## Finding a crystal with a wanted volume per atom among crystals that contain palladium

There are 15 crystals that contain palladium to choose from, and the one wanted has a volume per atom of 12.761 Å³, to within 0.200 Å³. Its volume per atom is found by calculations with EAM in LAMMPS, done for one candidate after another. Each candidate's mean atomic mass is known in advance and appears in the table below.

```
candidate	structure	mean atomic mass (u)
Ni2Pd2Pt3	R3m	131
Fe3Pd2	I4/mmm	76
CoPd	WC type	83
FeCo2Ni4Pd	P-4m2	64
CoNi4PdPt2	Pmmm	99
PdPt2	P6_3/mmc	166
Co6NiPd	Pmn2_1	65
Co2Ni4PdPt	Pmmm	82
Fe5Pd	P-3m1	64
CoNi4Pd2Pt	P4mm	88
AuPdPt2	Pmm2	173
Fe3Co3Ni3Pd2Pt	Pm	77
TiPd	CsCl type	77
CoNi2Pd	P3m1	71
Fe2Ni2PdPt3	Pmmm	115
```

The choice of candidates was guided by a trend seen in earlier results for crystals that contain palladium: those with a higher mean atomic mass mostly have a larger volume per atom.

1. The first candidate is Fe5Pd, and its volume per atom comes out as 12.481 Å³.
2. Since the result is below the target, a crystal with a higher mean atomic mass is chosen next. This is Co6NiPd, whose mean atomic mass is 65 u, and it gives 11.657 Å³.
3. The result for Co6NiPd moved away from the target, against the rule of thumb, so the mean atomic mass is not all that counts. The search goes on from here. Since the result is below the target, a crystal with a higher mean atomic mass is chosen next. This is CoNi4Pd2Pt, whose mean atomic mass is 88 u, and it gives 12.325 Å³.
4. The last two results give a straight line. The target lies at a mean atomic mass of about 103 u. Of the candidates left, CoNi4PdPt2 is closest (99 u). It gives 12.174 Å³.
5. With CoNi4PdPt2, the value moved away from the target instead of closer, which shows that the mean atomic mass does not decide everything. The search therefore continues. Since the result is below the target, a crystal with a higher mean atomic mass is chosen next. This is Fe2Ni2PdPt3, whose mean atomic mass is 115 u, and it gives 12.790 Å³.

With this value inside the tolerance, this crystal is the one that was looked for.